At what pressure does the band gap of CSO (R3m) reach 8.018 eV, within 0.040 eV? Calculations with G0W0@r2SCAN in VASP answer the question. These calculations start from structures relaxed with HSE06+D3. The calculations could be run only at 0, 0.5, 1 and 2 GPa.

At 0 GPa, the first calculation yields 8.882 eV. Starting at one end of the range gave a value above the target. The search can now only go in one direction. It continues with 0.5 GPa. The result there is 8.649 eV.

A linear estimate from the last two runs puts the target near 1.85 GPa. We run at 2 GPa, the nearest setting. The result is 8.022 eV. That does it. The run at 2 GPa gives 8.022 eV, and the target is reached after three runs.